Selecting from crystals that contain silicon by minimum direct gap

Which of 13 crystals that contain silicon has a minimum direct gap of 7.77 eV, within 0.30 eV? We calculated the minimum direct gap with PBE0@PBE in GPAW, one candidate at a time. We took the structures from earlier relaxations with r2SCAN. The mean atomic mass of each candidate is known and given in the table.

```
candidate  structure  mean atomic mass (u)
HfSi2O6         C222                    37
SiGe7           P3m1                    67
HfSiO4          Pmma                    45
Al2SiO5          P-1                    20
CaLi2SiO4      I-42m                    18
Si2Sn           Imm2                    58
SiGe3O8         P2/m                    31
Si7Sn          P-4m2                    39
SiGe           P-3m1                    50
Si2GeSnO8       Immm                    31
Si15Ge          Amm2                    31
Si3GeO8           P3                    24
SiGe            Ama2                    50
```

Earlier results for crystals that contain silicon show that those with a higher mean atomic mass mostly have a smaller minimum direct gap. We used this to guide the choice.

The first candidate is CaLi2SiO4. Its minimum direct gap is 8.48 eV. The value is too high. The next candidate, Al2SiO5, has a higher mean atomic mass of 20 u and gives 8.59 eV. With Al2SiO5, the value moved away from the target. The mean atomic mass is therefore not all that matters, and we continued the search. To lower the result, we chose Si3GeO8, whose mean atomic mass is higher (24 u). This gives 7.56 eV. This crystal meets the target of 7.77 eV, and the search ends.